Searching among crystals that contain cobalt for a given mean nearest-neighbour distance

Among 12 crystals that contain cobalt, the aim was to find one with a mean nearest-neighbour distance of 2.3078 Å, within 0.0100 Å. Each candidate was calculated separately with r2SCAN in VASP.

The mean atomic mass of each candidate was already known and is listed in the following table.

| candidate | mean atomic mass (u) |
|---|---|
| In2Co3Bi2 (C2/m) | 118 |
| Co4Ni5Mo3 (P4/mmm) | 68 |
| KCoF3 (cubic perovskite) | 31 |
| Zr2CoSi2 (C2/m) | 60 |
| LaCoPb2 (Cmcm) | 153 |
| CoNiSi2 (P2_1) | 43 |
| MnCo2 (CdI2 type) | 58 |
| CoPdSi2 (Pmc2_1) | 55 |
| NbCo2Ru (P4/mmm) | 78 |
| TiCo4W (R-3m) | 78 |
| CoNiIrSi6 (Imm2) | 53 |
| CoNi4PdSi12 (Cmmm) | 41 |

The choice was guided by earlier results for crystals that contain cobalt, in which a higher mean atomic mass was mostly found together with a larger mean nearest-neighbour distance.

The first candidate was CoNiIrSi6, with a calculated mean nearest-neighbour distance of 2.3189 Å.

This was too high, so a crystal with a lower mean atomic mass was chosen next: CoNiSi2, whose mean atomic mass was 43 u. It gave 2.3124 Å.

This matched the target of 2.3078 Å, and the search was stopped.